To find the biaxial strain in the (11-20) plane that brings the maximum zone-centre phonon frequency without LO shift of Al3Sb2As (P3m1) to 373 cm⁻¹ (tolerance 2 cm⁻¹), we ran a series of PET-MAD-S 1.6+D3(BJ) calculations in UPET 0.3.1. Within this study, runs can be made at -3, -1.5, 0, +1.5 and +3 % and at no other setting.

Starting from 0 %, we obtain 362 cm⁻¹. To establish a direction after this too-low value, we calculated at −3 %, obtaining 382 cm⁻¹.

Linear estimation from the last two results places the target near −1.6 %, so we ran −1.5 %, which yields 372 cm⁻¹. The result agrees with the target of 373 cm⁻¹ within the tolerance, so the search stopped here.